# The volume per atom of LaN (rock salt) as a function of strain along [001] under uniaxial stress

The study seeks the strain along [001] under uniaxial stress at which LaN (rock salt) has a volume per atom of 17.584 Å³, within 0.020 Å³. We run LDA in Quantum ESPRESSO to find it. Runs are available at -2.4, -1.2, 0, +1.2 and +2.4 % and at no other setting.

The search begins at +1.2 %, which gives 17.867 Å³. It is known that stretching a crystal usually gives it more volume. As the present result is too high, the search continues with -1.2 % and finds 17.679 Å³. Drawing a straight line through the last two results places the target near -2.4 %. We take -2.4 %, the nearest setting we can use, and obtain 17.591 Å³. This is within the tolerance, so the search ends.